The volume per atom of Ti (P6/mmm) should reach 17.465 Å³, within 0.050 Å³. The biaxial strain in the (10-10) plane needed for this is found from PBE calculations in the unnamed plane-wave code. Calculations are available only at the following settings: 0, +1, +2 and +3 %.

At +1 %, the first run yields 17.374 Å³. Because stretching a crystal usually gives it more volume and the value so far is too low, +2 % is the setting to try next. It gives 17.604 Å³. Neither +1 % nor +2 % gives a result within the tolerance, although the target of 17.465 Å³ lies between their results and no setting exists between them. The closer of the two is +1 %, with 17.374 Å³. Linear interpolation puts the target near +1.4 %.